Target: a longitudinal speed of sound of 6.4 km/s ± 0.1 km/s. Candidates: 9 crystals of space group R-3m. Method: PBEsol, the unnamed code, one candidate per run. The candidates and their mean nearest-neighbour distance, as obtained in earlier calculations, are set out below.

```
candidate  mean nearest-neighbour distance (Å)
Sc2AlInN4                                 2.19
Al2AsP                                    2.55
YSc2Al2N5                                 2.17
HfNiSi4                                   2.37
GaP                                       2.29
Hf2Al3Ir                                  2.71
Sc2Ni3S2                                  2.30
InCu2N                                    2.24
AlGaCu2O4                                 1.87
```

Within crystals of space group R-3m, the mean nearest-neighbour distance and the longitudinal speed of sound have so far tended to move in opposite directions, those with a larger mean nearest-neighbour distance mostly having a lower longitudinal speed of sound. This informs the selection. The first candidate is Sc2AlInN4, and its longitudinal speed of sound comes out at 8.3 km/s. Too high. Moving to a larger mean nearest-neighbour distance, the search takes Al2AsP, whose mean nearest-neighbour distance is 2.55 Å, and obtains 6.5 km/s. The result matches the target of 6.4 km/s, so this crystal is the one looked for, found after two runs.